HfSiO4 (F-43m): solving for the strain along [110] under uniaxial stress that yields a given volume per atom

At what strain along [110] under uniaxial stress does HfSiO4 (F-43m) reach a volume per atom of 23.27 Å³, to within 0.01 Å³? To find out, we run MACE-MPA-0 calculations in MACE at several settings. Only the following settings are available for runs: -2.4, -1.2, 0, +1.2 and +2.4 %.

At 0 %, the first calculation comes out at 23.40 Å³. We know that stretching a crystal usually gives it more volume. With the current value too high, the workflow steps to -1.2 % and obtains 23.34 Å³. Drawing a straight line through the last two points puts the target near -2.6 %. We run at -2.4 %, the closest setting we can use, and get 23.27 Å³. This meets the target within the tolerance. The search took three runs in total.

Every run so far appears in the table below, in the order in which it was made.

| strain (%) | volume per atom (Å³) |
|---|---|
| 0 | 23.40 |
| -1.2 | 23.34 |
| -2.4 | 23.27 |